**Selection of a crystal with a given Young's modulus from crystals of space group F-43m that contain oxygen**

Sought is a crystal among 11 crystals of space group F-43m that contain oxygen whose Young's modulus is 91.01 GPa (within 4.00 GPa). Candidates are calculated one after the other with PET-OMat-S, using UPET. The mean nearest-neighbour distance of each candidate, known from earlier calculations, is listed in the table below.

| candidate | mean nearest-neighbour distance (Å) |
|---|---|
| BaSrVSbO6 | 2.187 |
| TiSiO4 | 1.663 |
| HfSiO4 | 1.684 |
| ZnIn4NiO8 | 2.100 |
| MgTi4CoO8 | 2.001 |
| AlGaRu4O8 | 1.933 |
| NaLiZr4O8 | 2.170 |
| SnSiO4 | 1.670 |
| SrCaTaAlO6 | 2.090 |
| ZrSiO4 | 1.689 |
| MgCdCo4O8 | 1.950 |

Among crystals of space group F-43m that contain oxygen, a larger mean nearest-neighbour distance has mostly been found together with a higher Young's modulus in earlier results. The choice of the next candidate was guided by this.

1. For MgCdCo4O8, the first candidate, a Young's modulus of 157.46 GPa is calculated.
2. With the result above the target, ZrSiO4 is calculated next, as its mean nearest-neighbour distance of 1.689 Å is smaller. This yields 56.65 GPa.
3. Since the value is too low, a larger mean nearest-neighbour distance is looked for. AlGaRu4O8 (1.933 Å) is chosen and gives 92.15 GPa.

Since the result lies within the tolerance of the target, the search among the crystals is ended here, after three runs.